At which biaxial strain in the (100) plane does the Fermi velocity of HfNbC2 (P4/mmm) come to 7.066 ×10⁵ m/s, within 0.010 ×10⁵ m/s? This was determined from PBE calculations in VASP 6.6.1. Only a fixed set of settings can be used for the runs, namely -1.6, -0.8, 0, +0.8 and +1.6 %.

The initial run was done at 0 % and yields 7.016 ×10⁵ m/s. The value is below the target. Since a single run does not show which way to go, a second one was made at -0.8 %, giving 7.065 ×10⁵ m/s. The target of 7.066 ×10⁵ m/s is thus met within tolerance, and the search stops here.